### Be2Si (antifluorite): finding the biaxial strain in the (001) plane that gives a target mean nearest-neighbour distance

This section finds the biaxial strain in the (001) plane that gives Be2Si (antifluorite) a mean nearest-neighbour distance of 2.2846 Å, within 0.0007 Å. All runs used r2SCAN as implemented in VASP 6.6.1. Only -1, -0.5, 0, +0.5 and +1 % are available as settings for the runs.

We started at 0 %. This gives 2.2885 Å. It is known that stretching a crystal usually moves its atoms apart. The result so far was too high, so the next setting was -1 %. This gave 2.2810 Å.

The linear estimate is -0.52 %. The nearest setting we can use is -0.5 %. It gives 2.2850 Å. This meets the target within the tolerance. The search required three runs.